For Sr3Hf2O7 (I4/mmm), the lattice parameter a depends on the pressure. Runs with PET-OMat-S in UPET find the pressure that gives 4.1015 Å, within 0.0030 Å. Runs are possible only at 0, 1.5, 3, 4.5 and 6 GPa.

The search starts at 0 GPa. The result is 4.1294 Å. Result so far: too high. From physics, pressure usually shortens the lattice parameters. The search therefore continues with 1.5 GPa, which gives 4.1152 Å.

The last two runs define a straight line. It meets the target near 2.9 GPa. The closest setting is 3 GPa, which gives 4.1017 Å. This lies within the tolerance. The search is complete after three runs.